This search looks for the strain along [110] under uniaxial stress that gives AlN (rock salt) a volume per atom of 7.96 Å³, with a tolerance of 0.01 Å³. All runs use LDA in ABINIT. Runs are available only at -3, -2, -1 and 0 %.

The run at 0 % comes first and gives 8.02 Å³. So far the value was too high. The next setting, −2 %, lies on the side indicated by the fact that stretching a crystal usually gives it more volume. Its result was 7.91 Å³. By a straight line through the two latest values, the target lies at about −1.1 %. At −1 %, the nearest setting, the result is 7.96 Å³. This meets the target of 7.96 Å³ within the tolerance, and the search stops after three runs.